At what pressure does the lattice parameter a of CdBr2 (R-3m) reach 4.0076 Å, within 0.0070 Å? To be settled by PBE+D3(BJ) calculations in CP2K. The available settings are 0, 1, 2 and 4 GPa. No runs are possible between or beyond them.

The first calculation, at 0 GPa, comes out at 4.0240 Å.

As the value is too high and pressure usually shortens the lattice parameters, the search moves to 1 GPa. This gives 3.9873 Å. Neither 0 GPa nor 1 GPa is within tolerance, though the target (4.0076 Å) lies between their results and the two are neighbouring settings. The closer of the two is 0 GPa, with 4.0240 Å. By straight-line interpolation the target would be reached near 0.4 GPa.